### Locating the thickness of a film with (110) faces at which BaTe (rock salt) attains a required ionisation energy

Using GPAW with PBEsol, we determined which thickness of a film with (110) faces brings the ionisation energy of BaTe (rock salt) to 4.005 eV, allowing a deviation of 0.010 eV. The structures employed here were taken from earlier relaxations performed with PBE. Runs are available at 7.5, 12.5, 17.5 and 22.6 Å and at no other settings.

We began at 17.5 Å, which yields 3.977 eV. Since the first value is below the target and its dependence on the setting is not yet known, a second run at 12.5 Å was made. The result is 3.889 eV.

The last step went in the wrong direction, so the next run was made on the other side, at 22.6 Å. It gives 4.005 eV. As this falls within the tolerance, the search stops, having taken three runs in total.